Finding the share of S replaced by Te that gives Cd4SeS3 (Cm) a target lattice parameter c

At which share of S replaced by Te does Cd4SeS3 (Cm) attain a lattice parameter c of 7.25 Å, within 0.03 Å? PBEsol calculations in VASP address this. Runs are available at 0, 33.3, 66.7 and 100 % and at no intermediate values.

At 33.3 %, the initial calculation yields 7.41 Å.

This is too high, and one run does not indicate the direction, so a second run at 100 % follows. It gives 7.81 Å.

Next comes 0 %, the setting closest to the linear estimate of about 7 %. It gives 7.23 Å.

This lies within the tolerance of the target, so the search ends after three runs.

The complete sequence of calculations is summarized in the following table, in order of execution.

| share replaced (%) | c (Å) |
|---|---|
| 33.3 | 7.41 |
| 100 | 7.81 |
| 0 | 7.23 |